## The band gap of Si2GeO6 (C222) as a function of strain along [001] under uniaxial stress

We look for the strain along [001] under uniaxial stress that brings the band gap of Si2GeO6 (C222) to 4.298 eV, to within 0.010 eV, calculating with PBEsol in SIESTA. Calculations were possible only at -1.5, 0, +1.5 and +3 %.

Our first run is at -1.5 %, and it comes out at 4.368 eV. Our first run used the outermost setting there is, and the value it gave is too high. That leaves just one side to explore, so we move on to 0 %, which yields 4.333 eV. A linear estimate from the last two runs puts the target near +1.5 %, so we run at +1.5 %, the closest setting available, and get 4.277 eV. The results for 0 % and +1.5 %, two neighbouring settings, bracket the target of 4.298 eV, but each lies outside the tolerance. The nearest is the one for +1.5 %, which gives 4.277 eV. A straight line between the two results crosses the target at about +0.9 %.